We want the pressure at which ZnGeP2 (chalcopyrite) has a minimum direct gap of 1.16 eV. A tolerance of 0.01 eV is allowed. The runs use LDA in the unnamed code. Runs are possible only at -2, -1, 0, 0.9, 2.1, 4.5, 9, 15, 22.5 and 30 GPa.

The search begins at 0 GPa, where the value is 1.18 eV. That is above the target. A single run cannot tell the direction, so we also try 2.1 GPa. It gives 1.13 eV. A straight line through the last two runs reaches the target at about 0.84 GPa. The nearest available setting is 0.9 GPa. It gives 1.16 eV. This meets the target. At 0.9 GPa, the value is 1.16 eV. The search took three runs.